Among 8 crystals of space group Pm-3m, we search for one with a formation energy of −1.2098 eV/atom, within 0.1000 eV/atom, calculating each candidate in turn with OFR2 in VASP 6.6.1. The following table gives the known mean atomic mass of each candidate.

| candidate | mean atomic mass (u) |
|---|---|
| Sr3GaO | 69.7 |
| SrCa3O4 | 34.0 |
| Al4Sb3As | 68.5 |
| Al4SbAs3 | 56.8 |
| Ca3GaO | 41.2 |
| Ba3GaO | 99.5 |
| Ni3PtSi8 | 49.7 |
| Sr3CaO4 | 45.9 |

Earlier data on crystals of space group Pm-3m suggest that the mean atomic mass and the formation energy rise together: a higher mean atomic mass mostly comes with a higher formation energy. The choice of candidates follows this.

Sr3CaO4 goes first, with a formation energy of −2.8417 eV/atom.

The result falls short. The next candidate, Sr3GaO, has a higher mean atomic mass of 69.7 u and yields −1.2777 eV/atom.

The result meets the target of −1.2098 eV/atom, so this crystal is the answer.